## Tuning the median optical transition energy of CaF2 (fluorite) through the share of F replaced by H

This search seeks the share of F replaced by H for which the median optical transition energy of CaF2 (fluorite) equals 12.291 eV within 0.300 eV. All runs are PBEsol calculations in VASP 6.6.1. Only the settings 0, 37.5, 50 and 87.5 % are available for calculation.

Starting at 37.5 %, the result is 9.461 eV.
The result is below the target. A second run at 0 % is needed to find the direction. It gives 12.092 eV.
The target is met within the tolerance. The search ends with this run.